Search among crystals of space group R3m for a given volume per atom

Question: which of the 10 crystals of space group R3m has a volume per atom of 9.992 Å³, within 0.600 Å³? The volume per atom is calculated with PBE in Quantum ESPRESSO 7.5, one candidate at a time. Candidates and their known mean atomic mass:

| candidate | mean atomic mass (u) |
|---|---|
| Si4Ge7Sn3 | 70 |
| Ge4Sn | 82 |
| SrZrNi2Sb2 | 90 |
| Ti3Nb2C2N3 | 40 |
| CaTiO3 | 27 |
| ZrNbCN | 53 |
| Y3Sc3GaN7 | 41 |
| Al2NiCu4 | 52 |
| Ga2In2Sb3P | 96 |
| CdSnN2 | 65 |

In earlier results for crystals of space group R3m, the volume per atom is mostly larger where the mean atomic mass is higher. This is used to select among the candidates.

For Ga2In2Sb3P, the first candidate, the volume per atom is 30.671 Å³. Above the target, so the choice moves to a lower mean atomic mass. Ti3Nb2C2N3 (40 u) gives 10.307 Å³. The target is 9.992 Å³, and this crystal meets it. Total: two runs.